This section determines the pressure for which the lattice parameter c of MnCoNi6 (R-3m) is 19.1093 Å within 0.0200 Å. All runs use PBEsol in VASP 6.6.1. Runs are available at 0, 4, 8 and 16 GPa and at no intermediate or further settings.

The first run, at 0 GPa, gives 19.2319 Å. Because pressure usually shortens the lattice parameters, a value that is too high indicates which side to search. The next setting was 8 GPa, and the result was 19.0012 Å. A straight line through the last two runs reaches the target at about 4.3 GPa. The nearest available setting is 4 GPa, which gives 19.1109 Å. Since this is close enough to 19.1093 Å, the search is complete.